We search 13 crystals of four elements for a minimum direct gap of 2.16 eV, within 0.10 eV, calculating one candidate after another with PBE0 as implemented in VASP 6.6.1. The crystal structures had been relaxed beforehand with PBEsol. Each candidate's mean atomic mass is known in advance, as the following table shows.

| candidate | mean atomic mass (u) |
|---|---|
| Y2AlGa3N6 (P3m1) | 41.50 |
| GaTlCu2S4 (I-4) | 66.18 |
| GaInSbAs (Pmm2) | 95.31 |
| Cu6MoSnS8 (Pm) | 53.28 |
| GaIn2Cu3Se6 (P-4m2) | 80.32 |
| BaCuSeF (P4/nmm) | 74.71 |
| La2ScAlO6 (P4/mmm) | 44.58 |
| Zn6Te3Se2S (P3m1) | 80.42 |
| YSc2AlN4 (P1) | 32.73 |
| ZnCdSi2O6 (R3) | 33.00 |
| Cs4TiSnCl12 (P4/mmm) | 62.42 |
| YSc2GaN4 (Pmmm) | 38.07 |
| KLaTi2O6 (Amm2) | 36.97 |

The choice is guided by earlier results for crystals of four elements: those whose mean atomic mass is higher mostly have a minimum direct gap that is smaller. The first candidate is Cs4TiSnCl12, with a minimum direct gap of 4.44 eV. Since the result is above the target, the next candidate should have a higher mean atomic mass. We pick GaInSbAs (95.31 u), which gives 0.28 eV. A linear estimate through the two most recent results gives a mean atomic mass of about 80.45 u. Of the candidates still available, Zn6Te3Se2S lies nearest at 80.42 u, and its result is 2.16 eV. This crystal fits the target of 2.16 eV, which ends the search.